# Search among crystals of space group R3 by band gap

Among 11 crystals of space group R3, the aim is a band gap of 0.73 eV within 0.10 eV. Candidates are calculated one after another with PBE in the unnamed code.

Listed below is the mean nearest-neighbour distance for each candidate, as found in earlier calculations.

```
candidate    mean nearest-neighbour distance (Å)
MgZnSi2O6                                 1.8315
TiMn2SnO6                                 2.0061
Na2Nb2Se3O3                               2.2299
Li2TaAsO6                                 1.8959
Ni4Si3Ge                                  2.3844
Li2TaPO6                                  1.8049
Li7SbO6                                   1.9395
Al3BiO6                                   1.9376
ScAlGaBiO6                                1.9972
Mg2ZrTiS6                                 2.4769
Si7Sn                                     2.3880
```

Earlier results for crystals of space group R3 show that those with a larger mean nearest-neighbour distance mostly have a smaller band gap. This guides the choice of candidates.

For Li2TaAsO6, the first candidate, the result is 2.72 eV. Since the result is too high, the next candidate has a larger mean nearest-neighbour distance. Na2Nb2Se3O3, with 2.2299 Å, gives 0.64 eV. With this crystal found, the search is complete after two runs.